### Screening of crystals of space group P4/mmm by longitudinal speed of sound

A search was made among 17 crystals of space group P4/mmm for a longitudinal speed of sound of 4.65 km/s, within 0.10 km/s, with each candidate calculated in turn using PET-MAD-S 1.6 in UPET 0.3.1. Values of the mean nearest-neighbour distance for each candidate were available from earlier calculations and are listed in the following table.

```
candidate   mean nearest-neighbour distance (Å)
Ti4Al5Ag                                 2.8206
Sn3PbSeS3                                2.9589
InAuSn2                                  3.2029
HfGeN2                                   2.2628
Al2CuIr                                  2.5800
CdSnSeS                                  2.8567
GeSnSeS                                  2.8648
Li3TlTeSe2                               2.8159
Sr2AsH                                   2.7088
NaAgICl                                  2.9378
Ti2TaMo3                                 2.7587
HfAl                                     2.9450
NbAl6W                                   2.6934
RbNaMg2F6                                2.1320
Y2Sc5InN8                                2.2814
Cs2GeSnCl6                               2.8934
Cd3PtTeSe3                               2.8157
```

Among crystals of space group P4/mmm, a larger mean nearest-neighbour distance had been found mostly to go with a lower longitudinal speed of sound in earlier results. The search made use of this trend.

For GeSnSeS, the first candidate, the calculated longitudinal speed of sound was 4.19 km/s.

The value lay below the target, so the search moved to a smaller mean nearest-neighbour distance. For Ti2TaMo3, with 2.7587 Å, the calculation gave 4.71 km/s.

The crystal was therefore the one sought, and the search concluded.